We want to know at which share of As replaced by N the density of GaAs (zinc blende) reaches 5.959 g/cm³, within 0.040 g/cm³. We answer this with PBEsol calculations in Quantum ESPRESSO. Runs are available at 0, 25, 50, 75 and 100 % and at no other settings.

At 50 %, the starting point, the calculation yields 5.778 g/cm³.

The value lies below the target. One point does not show the direction of change, so we try 75 % next and get 5.941 g/cm³. With this result inside the tolerance, we stop after two runs.